We ask at which volume per atom the pressure of Cd (Pm-3m) reaches 4.1 GPa, within 0.4 GPa, and answer with LDA calculations in the unnamed code. The answer has to come from a fixed set of settings, because runs are possible only at 21.827, 22.279, 25.064 and 25.992 Å³.

Our first setting is 22.279 Å³. It gives 2.5 GPa. The value so far is too low. Since a smaller volume means a higher pressure, we move to 21.827 Å³, which gives 3.9 GPa. This is within the tolerance, so the search stops here.